Calculations with r2SCAN+rVV10, run in VASP, were used to find the biaxial strain in the (0001) plane that brings the volume per atom of W2Mo2Se7S (P3m1) to 20.84 Å³, allowing a deviation of 0.02 Å³. Calculations for this entry are available only at 0, +0.5, +1 and +1.5 %.

The first run, at +1 %, gives 20.70 Å³. The value so far is too low, and since stretching a crystal usually gives it more volume, the next setting to try is +1.5 %, which gives 20.85 Å³. This result lies within the tolerance, and the search ends. If one interpolates between the runs, the point where the value is exactly 20.84 Å³ lies near +1.467 %.